# Target mean nearest-neighbour distance for NbRu3 (Cu3Au type): search over pressure

The pressure is sought at which NbRu3 (Cu3Au type) has a mean nearest-neighbour distance of 2.7060 Å, to within 0.0010 Å. The mean nearest-neighbour distance is calculated with PBEsol using GPAW. Runs can be performed at 0, 2.5, 5, 7.5 and 10 GPa, and at no other setting.

At 2.5 GPa, the first run yields 2.7133 Å. It is known that pressure usually brings the atoms closer together. As the value was too high, the search moved to 7.5 GPa, and the result was 2.6990 Å. From a straight line through the two latest runs, the target lies at about 5.1 GPa. The nearest setting available is 5 GPa. It gives 2.7060 Å. This is within the tolerance, and the search was stopped after three runs.